The goal is a crystal with a formation energy of −1.12 eV/atom, within 0.10 eV/atom, from among 12 crystals with the rutile structure. Each candidate is computed separately using LDA in SIESTA 5.4.2.

Earlier calculations provide the following mean nearest-neighbour distance for the candidates.

```
candidate,mean nearest-neighbour distance (Å)
MgF2,1.959
SiS2,2.241
CuO2,1.874
ZnF2,1.984
GeO2,1.890
SnO2,2.062
Na2O,2.245
PbO2,2.171
PbS2,2.653
NbS2,2.402
Li2O,1.866
PbSe2,2.785
```

Among crystals with the rutile structure, a larger mean nearest-neighbour distance has mostly gone with a higher formation energy in earlier results. The choice of candidates follows this. Starting with SnO2, the result is −1.91 eV/atom. The result falls short of the target. The next candidate should have a larger mean nearest-neighbour distance, and Na2O, at 2.245 Å, is chosen. It yields −1.41 eV/atom. A linear estimate places the target at a mean nearest-neighbour distance of about 2.351 Å. Among those not yet calculated, NbS2 comes closest with 2.402 Å. It yields −1.17 eV/atom. The search is complete. This crystal is the one that was looked for.